For HfB2 (P6/mmm), the strain along [0001] under uniaxial stress is sought that gives a volume per atom of 9.53 Å³ to within 0.01 Å³. Each setting is evaluated with LDA in GPAW. Calculations are available only at -1.6, -0.8, 0, +0.8 and +1.6 %, so the question can be answered only for these settings.

A first calculation is made at -1.6 % and gives 9.44 Å³. Given that stretching a crystal usually gives it more volume, and that the present value is too low, the setting -0.8 % follows. Its result is 9.48 Å³. Drawing a straight line through the two most recent results puts the target near +0.20 %. The closest setting that can be used, 0 %, yields 9.53 Å³. The result is close enough to the target value of 9.53 Å³, so the search ends after three runs.